At which share of Hg replaced by Zn does the volume per atom of MgCdHg2Te4 (Pmm2) reach 32.38 Å³, within 0.20 Å³? Calculations with r2SCAN in VASP 6.6.1 can answer this. Runs were possible at a fixed set of settings only. These were 0, 25, 50, 75 and 100 %.

At 25 %, the calculation gives 34.06 Å³.

The result is above the target. We need a second point to learn the direction. At 75 %, we get 32.28 Å³.

The target is reached, and the search ends after two runs.